**Adjustment of strain along [0001] under uniaxial stress to meet a mean nearest-neighbour distance specification for MnTe (NiAs type)**

To find the strain along [0001] under uniaxial stress that brings the mean nearest-neighbour distance of MnTe (NiAs type) to 2.859 Å (within 0.001 Å), a series of PBE calculations was run in VASP. Only the following settings can be checked: -4.5, -3, -1.5 and 0 %.

Run 1 was made at 0 % and gave 2.863 Å.

So far the value is too high, and stretching a crystal usually moves its atoms apart. On that basis -3 % is next. Outcome: 2.855 Å.

The next setting comes from a straight line through the last two runs, which hits the target at roughly -1.5 %. Nearest available is -1.5 %, with 2.859 Å.

That is within tolerance of the target, so the search stops here.